This brief seeks the biaxial strain in the (001) plane that brings the in-plane stress of Ta2NbSi6 (C222) to -3.002 GPa within 0.600 GPa, using CHGNet 0.3.0 in the chgnet package. Calculations are restricted to -3, -1.5, +1.5 and +3 %, with no values in between.

The search starts at +1.5 %, which gives 3.076 GPa. -3 % is chosen next because the value is too high and more stretching needs more tensile stress. It gives -5.787 GPa. A linear estimate from the last two runs puts the target near -1.6 %. The closest setting available, -1.5 %, gives -3.277 GPa. That is close enough to -3.002 GPa, and the search finishes here.